A search of crystals of space group P-3m1 by net spin moment per atom

Among 16 crystals of space group P-3m1, I searched for one with a net spin moment per atom of 0.886 μB, within 0.060 μB. The calculations used PBE in GPAW 26.7.0, one candidate per run.

Each candidate's density of states near the Fermi level is known from earlier calculations, as follows:

```
candidate   DOS within 0.2 eV of the Fermi level (states/eV per atom)
ScFeAu2O4                                                         0.4
NaVS2                                                             1.1
Fe5Co                                                             1.4
MnCrP2                                                            0.6
FeCo5                                                             1.1
Cs2MnAuCl6                                                        0.5
VMnBi2                                                            0.9
Hf4Cr2BN                                                          0.9
MnCo2RuSn2                                                        0.5
ZrVPb2S6                                                          0.3
ScNiAu2O4                                                         0.3
HfV2O6                                                            0.6
Co5Cu                                                             1.0
Ca2ZrVS6                                                          0.4
VCrAs2                                                            0.7
TaMnP2                                                            0.5
```

Earlier results tell us something about crystals of space group P-3m1. When the density of states near the Fermi level is higher, the net spin moment per atom is mostly larger too. I relied on that. VMnBi2 came first. Its net spin moment per atom is 1.354 μB. The result is above the target. I moved to a crystal with a lower density of states near the Fermi level, MnCrP2 with 0.6 states/eV per atom. It comes out at 0.337 μB. The value is too low. Next came VCrAs2, with a higher density of states near the Fermi level of 0.7 states/eV per atom. That gives 0.867 μB. That settles it, after three runs in total.